**Finding the pressure for a set band gap in KZnF3 (cubic perovskite)**

At which pressure does the band gap of KZnF3 (cubic perovskite) come to 4.65 eV, within 0.01 eV? Calculations with r2SCAN in GPAW 26.7.0 answer this. Runs are possible at 0, 3, 6 and 12 GPa only.

Starting at 0 GPa, the calculation gives 4.57 eV.
The first result, from a setting at the end of the range, lies below the target. The remaining settings all lie on one side, and the search picks 3 GPa from them. This run returns 4.65 eV.
The value falls within the tolerance of the target, which ends the search.